The task is to find which of 9 crystals of three elements comes to a Debye temperature of 304 K, allowing 20 K. The candidates are calculated with PBEsol in VASP 6.6.1, one at a time. Earlier calculations give the mean nearest-neighbour distance for every candidate, as shown in the following table.

```
candidate              mean nearest-neighbour distance (Å)
ZrTi2N (Cmmm)                                         2.10
TiGaAu (half-Heusler)                                 2.60
ZrSiC2 (P6_3mc)                                       1.95
BaPdTe (I4_1md)                                       2.94
ZrTi2C3 (Immm)                                        2.18
Al3Fe2Ni (P-3m1)                                      2.45
Cs2ZrBr6 (Fm-3m)                                      2.89
BaAuP (P6_3/mmc)                                      2.80
HfCdO3 (R3c)                                          2.08
```

Earlier results for crystals of three elements show that those with a larger mean nearest-neighbour distance mostly have a lower value of the Debye temperature. This was used to guide the choice of candidates.

The search starts with ZrTi2N, which gives 542 K. The result lies above the target, so TiGaAu is tried next, as its mean nearest-neighbour distance is larger (2.60 Å). It gives 290 K. Since this lies within the tolerance, this crystal is the one being searched for.